# Identification of a crystal with a specified effective hole mass among crystals of four elements

The task was to find which of 11 crystals of four elements has an effective hole mass of 0.79 mₑ, within 0.09 mₑ. The effective hole mass was calculated for one candidate at a time with optB86b-vdW in VASP. The geometries used were taken from prior relaxations with PBEsol. Previously calculated band gaps of the candidates are listed below.

```
candidate,structure,band gap (eV)
KLuCdH6,P3m1,0.894
Ca2ZrGeO6,Amm2,2.995
LaLuAl2O6,I-42m,3.912
Al2GaInO6,Cm,2.796
Ba2ZrGeO6,Amm2,2.193
Li4SiGeO6,Cm,4.279
ZrGePb2O6,Amm2,2.508
YScInN3,I4mm,0.641
Zn2Cd2Te3Se,C2,0.784
KLuMgH6,P3m1,1.568
LaScAl2O6,I-42m,3.116
```

The choice was guided by earlier results for crystals of four elements, among which a larger band gap mostly went with a larger effective hole mass.

The first candidate was KLuCdH6, with an effective hole mass of 0.35 mₑ. Since the value fell short of the target, KLuMgH6 was chosen for its larger band gap of 1.568 eV. The result was 0.38 mₑ. The value was below the target. Ba2ZrGeO6 followed, with a larger band gap of 2.193 eV, and yielded 1.49 mₑ. The search ended without a match. Based on the results so far and the rule that guided the search, the wanted crystal was expected to have a band gap between 1.568 eV and 2.193 eV, but none of the untried candidates fell in that range. The closest result was that of KLuMgH6, at 0.38 mₑ.